At what pressure does SiO2 (P3_121) attain a mean nearest-neighbour distance of 1.582 Å, to within 0.002 Å? Calculations with Vashishta in LAMMPS are used to answer this. Calculations are available only at the following settings: 0, 2, 4 and 8 GPa.

The first run, at 0 GPa, gives 1.596 Å.

So far the value is too high. It is known that pressure usually brings the atoms closer together. The search therefore moves to 2 GPa, and the result is 1.583 Å. The target of 1.582 Å is thereby met within the tolerance, and the search stops here.